At which biaxial strain in its plane does the minimum direct gap of BiSbSe3 (single layer) come to 0.978 eV, within 0.010 eV? We answer this with LDA calculations in SIESTA 5.4.2. We can run the calculation at 0, +1.2, +2.4 and +4.8 %, and at no other setting.

A run at +1.2 % comes first. It returns 1.050 eV. The value is too high. With one run, the direction is unclear. We add a run at +4.8 %, with result 0.828 eV. A straight line through the last two runs reaches the target at about +2.4 %. The nearest available setting is +2.4 %. It gives 0.985 eV. That lies within the tolerance. The search took three runs.